## Target minimum direct gap of SiO2 (rutile) via control of biaxial strain in the (001) plane

Objective: find the biaxial strain in the (001) plane at which the minimum direct gap of SiO2 (rutile) reaches 4.879 eV within 0.040 eV. Each run is an LDA calculation in ABINIT 10.8.3. The crystal structures were relaxed beforehand with PBE. Runs are available only at the following settings: -2.4, -1.2, 0, +1.2 and +2.4 %.

Run 1, at 0 %: 5.054 eV. Result too high. To establish the direction, the next run is at +2.4 %: 4.723 eV. A straight line through the last two runs reaches the target at about +1.3 %. The nearest available setting is +1.2 %, which gives 4.878 eV. This is within the tolerance, and the search ends.